For Sr3Mo2O9 (R-3c), the pressure giving a density of 5.78 g/cm³ (within 0.01 g/cm³) is determined by a series of LDA runs in VASP 6.6.1. Calculations are available for 0, 1.5, 3 and 6 GPa only.

At 0 GPa, the first run yields 5.70 g/cm³.

So far the value is too low. 1.5 GPa is tried next, since pressure raises the density. It gives 5.78 g/cm³. The target of 5.78 g/cm³ is met within the tolerance, and the search is stopped.